At which biaxial strain in the (001) plane does the minimum direct gap of Sc4InN5 (I4/m) reach 1.53 eV, within 0.01 eV? Calculations with PBEsol in Quantum ESPRESSO answer the question. Calculations are available only at -1, 0, +1 and +2 %.

A first run at 0 % yields 1.47 eV. That is too low. To find out which way the value moves, a second run is made at +2 %, and it gives 1.60 eV. By a linear estimate from the last two runs, the target lies at about +0.9 %. The closest setting that can be used is +1 %, and it gives 1.54 eV. That is close enough to the target of 1.53 eV, and the search stops here.

The table below lists all of these runs in the order in which they were made.

```
strain (%)  minimum direct gap (eV)
0                              1.47
2                              1.60
1                              1.54
```